The target for Hf2Ge (I4/mcm) is a density of 13.16 g/cm³, within 0.04 g/cm³. The setting to find is the pressure, and PBEsol calculations in Quantum ESPRESSO are used for it. Keep in mind that runs are restricted to 0, 3, 6 and 9 GPa.

The search begins at 0 GPa, with a result of 12.62 g/cm³. So far the result is too low. We know that pressure raises the density. That points to 6 GPa, which gives 13.13 g/cm³. This meets the target, and we stop.